Determination of the strain along [100] under uniaxial stress that gives NbVO4 (Cmmm) a specified density

To establish the strain along [100] under uniaxial stress that gives NbVO4 (Cmmm) a density of 5.44 g/cm³, within 0.01 g/cm³, a series of PBEsol calculations is run in VASP 6.6.1. Calculations are available only at -3.6, -2.4, -1.2 and 0 %.

The first run, at 0 %, gives 5.34 g/cm³. The value obtained so far is too low. Since stretching a crystal usually lowers its density, the next setting is −2.4 %, which gives 5.41 g/cm³. The last two results, joined by a straight line, point to about −3.4 %. The nearest available setting is used, at −3.6 %, and gives 5.44 g/cm³. With this result inside the tolerance, the search is complete after three runs.

All runs are listed in the following table in the order of their execution.

```
strain (%)  density (g/cm³)
0                      5.34
−2.4                   5.41
−3.6                   5.44
```